### Looking through crystals of four elements for a crystal of the right band gap

The question is which of 10 crystals of four elements has a band gap of 0.799 eV, within 0.100 eV. The band gap is calculated for one candidate at a time with PBE in CP2K 2026.2. The atomic positions and cell shapes were taken from a prior PBEsol relaxation. Each candidate's mean atomic mass is known beforehand and shown below.

```
candidate,structure,mean atomic mass (u)
NiRuSiGe,P2_1,65
NaLiCu2Se2,Immm,52
HfCdAs2O8,I-4m2,47
SrTi2PbO6,I4mm,49
Ru2SnPb3O9,P4/mmm,72
Al8Cd2NiPt,P2/m,58
MnFeCo2Ni4,P-4m2,58
BaSrCuO3,Imm2,56
Zr2TiPb3O9,Pm,66
ZrCu2WO6,R-3,50
```

For crystals of four elements, earlier results show that those with a higher mean atomic mass mostly have a smaller band gap. That helps decide which candidate to try next.

First up is Al8Cd2NiPt, and its band gap is 0.000 eV.

This is too low. Going to a lower mean atomic mass leads to NaLiCu2Se2, at 52 u, which gives 0.868 eV.

That is within tolerance, so this crystal is the answer to the search.